Which of the crystals that contain platinum reaches the wanted Debye temperature

This section describes a search among 14 crystals that contain platinum for a Debye temperature of 219 K, within a tolerance of 8 K. Each candidate was calculated in turn with MACE-MPA-0 as implemented in MACE 0.3.16.

For each candidate, the volume per atom is already known from earlier calculations, as listed below.

| candidate | structure | volume per atom (Å³) |
|---|---|---|
| InPt2Ir | P4/mmm | 16.3 |
| TiAlPt2 | P4/mmm | 14.9 |
| Ca2PtRhO6 | C2/m | 11.7 |
| Sr3Pt2O7 | C2/m | 14.0 |
| Pt3Ir5Si4 | P3m1 | 15.0 |
| PdPtAs4 | P-1 | 20.4 |
| Pd3PtSe8 | R-3 | 20.3 |
| VPt3 | Cu3Au type | 15.1 |
| Pt3Ir5WMo7 | Pm | 15.0 |
| Y4Pt4GeSn3 | P-43m | 24.5 |
| GdPt3 | Cu3Au type | 18.0 |
| Fe3NiPt3Ir | P2/m | 13.9 |
| PdPtSe4 | P2_1/c | 20.1 |
| Pd5Pt3Si4 | P3m1 | 15.4 |

Among crystals that contain platinum, a larger volume per atom mostly goes with a lower Debye temperature, according to earlier results. This guides which candidate to try next. Starting with GdPt3, we obtain a Debye temperature of 255 K. The value lies above the target. A crystal with a larger volume per atom is therefore next: PdPtSe4, whose volume per atom is 20.1 Å³. It gives 218 K. This meets the target: PdPtSe4 gives 218 K. In total, two runs were made.